Volume per atom across crystals of space group Imm2: search for a target value

Which of 14 crystals of space group Imm2 has a volume per atom of 26.31 Å³, within 1.00 Å³? We calculate the volume per atom for one candidate at a time with PET-OMat-S in UPET 0.3.1.

The table below lists the known mean atomic mass for every candidate.

| candidate | mean atomic mass (u) |
|---|---|
| TaMoN2 | 76 |
| Al3Sb2As | 67 |
| Ga3In2As3P2 | 73 |
| CsLaAs | 116 |
| TaNbMo2P4 | 74 |
| Al2GaSbP2 | 51 |
| Fe3CoNi3 | 58 |
| MgCdHg3S5 | 90 |
| ZnCdHgSe3 | 103 |
| GaIn2BiSb2 | 125 |
| MgZn4S5 | 45 |
| CoNiIrSi6 | 53 |
| TiNbMo2 | 83 |
| CoNiRuSi6 | 43 |

The search draws on earlier results for crystals of space group Imm2, which show that a higher mean atomic mass mostly comes with a larger volume per atom.

1. For the first candidate, Fe3CoNi3, the calculation yields a volume per atom of 11.16 Å³.
2. Since the value is too low, the next choice is CsLaAs, with a higher mean atomic mass of 116 u. The calculation returns 36.98 Å³.
3. Joining the last two results by a straight line gives a mean atomic mass of roughly 92 u. We take MgCdHg3S5 (90 u), the nearest candidate left, and obtain 25.97 Å³.

This meets the target of 26.31 Å³, and the search stops after three runs.